At which biaxial strain in the (010) plane does the in-plane stress of Ta2WCN2 (Pm) reach −7.65 GPa, within 2.00 GPa? PBE calculations in Quantum ESPRESSO 7.5 answer this. The entries for this crystal cover -2.4, -1.2, +1.2 and +2.4 % and no other settings.

A first calculation at −2.4 % yields −17.42 GPa.

The value so far is too low. Since more stretching needs more tensile stress, the next run uses −1.2 %, which gives −8.47 GPa. This satisfies the tolerance. No more settings are tried.